We require a crystal, from 12 crystals that contain zirconium, whose shear modulus is 89.39 GPa (tolerance 3.00 GPa). Each candidate is calculated in turn with MACE at the MACE-MPA-0 level.

Earlier calculations give the following values of volume per atom for the candidates.

\begin{tabular}{lr}
\hline
candidate & volume per atom (Å³) \\
\hline
CaLa2ZrO6 (P2\_1/c) & 14.898 \\
ZrHfCuP (P2\_1/m) & 16.657 \\
Zr3C2N (P-3m1) & 12.838 \\
Zr2HfN3 (Pmmn) & 12.047 \\
Ba2ZrSnO6 (Fm-3m) & 15.001 \\
Zr2Ti2SeS7 (Cm) & 22.462 \\
Zr5HfN6 (C2/m) & 12.146 \\
ZrTiMoN3 (P3m1) & 10.785 \\
SrCaZr2Nb4O16 (C2) & 12.585 \\
ZrHf3AsC3 (Pmmm) & 14.447 \\
Zr2VRu3Si3 (Amm2) & 15.294 \\
Zr2Ti2Si3Ge (Pm) & 16.477 \\
\hline
\end{tabular}

Past results for crystals that contain zirconium suggest that a larger volume per atom mostly means a lower shear modulus, and this is used to guide the search.

Starting with Zr3C2N, the shear modulus comes out at 182.64 GPa. The value exceeds the target. We therefore moved to ZrHfCuP, whose volume per atom is larger at 16.657 Å³, and obtained 81.92 GPa. The last two results, joined by a straight line, point to a volume per atom of about 16.374 Å³. Zr2Ti2Si3Ge, with 16.477 Å³, is the closest remaining candidate and gives 88.96 GPa. Zr2Ti2Si3Ge gives 88.96 GPa, which satisfies the target. In total, three runs were needed.